## Screening of crystals with the zinc-blende structure for a specified band gap

Which of 12 crystals with the zinc-blende structure has a band gap of 3.153 eV, within 0.060 eV? Candidates are calculated one by one, using AM05 in SIESTA 5.4.2. The table below lists the mean nearest-neighbour distance of every candidate, as obtained in earlier calculations.

| candidate | mean nearest-neighbour distance (Å) |
|---|---|
| GaSb | 2.6684 |
| AlAs | 2.4736 |
| InSb | 2.8442 |
| AlP | 2.3788 |
| GaBi | 2.7654 |
| InAs | 2.6589 |
| AlN | 1.8977 |
| CdTe | 2.8372 |
| AlSb | 2.6818 |
| CuBr | 2.4505 |
| TiGe | 2.5014 |
| HgS | 2.5739 |

The selection draws on earlier results for crystals with the zinc-blende structure, in which a larger mean nearest-neighbour distance has mostly been accompanied by a smaller band gap.

First candidate: CuBr, giving a band gap of 0.962 eV. Next comes AlN, chosen for its smaller mean nearest-neighbour distance of 1.8977 Å because the last result was too low, and it yields 3.165 eV. This crystal fits the target, and the search stops here.